The task is to determine the biaxial strain in the (0001) plane at which the in-plane stress of WMoSe2S2 (P3m1) reaches 4.3 GPa, within 0.5 GPa. This is addressed by calculations with PET-OMat-S+D3(BJ) in UPET 0.3.1. Only the following settings can be evaluated: -2, -1, +1 and +2 %.

The starting point is +1 %. The result there is 2.4 GPa. With the result too low, the next setting is chosen on the side indicated by physics: more stretching needs more tensile stress. The run at +2 % returns 4.6 GPa. The result is close enough to the target, and the search stops after two runs. Interpolated between the runs, the setting for exactly 4.3 GPa is about +1.86 %.